Finding the biaxial strain in the (0001) plane that gives a target band gap for WMoSe4 (P-6m2)

Question: at what biaxial strain in the (0001) plane does the band gap of WMoSe4 (P-6m2) reach 0.935 eV, within 0.010 eV? I answered this with GFN1-xTB calculations in tblite 0.8.0. Only 0, +0.5, +1 and +1.5 % can be run, and nothing in between.

A first run at 0 % yields 1.104 eV. Too high at the extreme setting means the remaining settings are all on one side. The next run uses +0.5 % and returns 1.017 eV. The last two runs, joined by a straight line, reach the target at roughly +0.97 %. At +1 %, the nearest possible setting, the result is 0.933 eV. This meets the target within the tolerance. Total: three runs.